The task is to find the biaxial strain in the (001) plane at which Zn3Hg2Te4Se (Imm2) has a mean nearest-neighbour distance of 2.5952 Å, within 0.0020 Å. The calculations are carried out with LDA in Quantum ESPRESSO. Calculations are possible at -3, -1.5, 0, +1.5 and +3 %, but not at any setting in between.

The first calculation is made at 0 % and gives 2.6142 Å. Our value is too high. It is known that stretching a crystal usually moves its atoms apart, so the search continues with -3 %. This gives 2.5947 Å. The target of 2.5952 Å is met within the tolerance, and the search ends here.